Among 13 single layers that contain sulfur, we look for one with an electron affinity of 5.43 eV ± 0.05 eV. Candidates are calculated one by one with LDA in VASP. All structures were taken from an earlier relaxation with PBEsol. The band gap of every candidate is known from earlier calculations and listed below.

```
candidate,band gap (eV)
In2S3,1.633
NbReS4,1.423
RhSbS4,0.199
GeSn2Se4S2,0.426
BiSbS3,0.645
Hf2TiSnS8,0.430
TaRhS4,0.316
ZrPtS4,0.679
Bi2S3,1.387
TaNbSe2S2I4,1.319
PtSnS4,1.141
NbReMo2S8,1.623
NbRhS4,0.191
```

Earlier calculations on single layers that contain sulfur show band gaps and electron affinities mostly moving in opposite directions: a larger band gap tends to come with a smaller electron affinity. The search relies on this.

We begin with NbReS4. Its electron affinity comes out as 4.60 eV. This is too low, so the next candidate has a smaller band gap: ZrPtS4, at 0.679 eV. It gives 5.42 eV. With this result, the crystal fits the target of 5.43 eV, and no further candidates are needed. The search took two runs.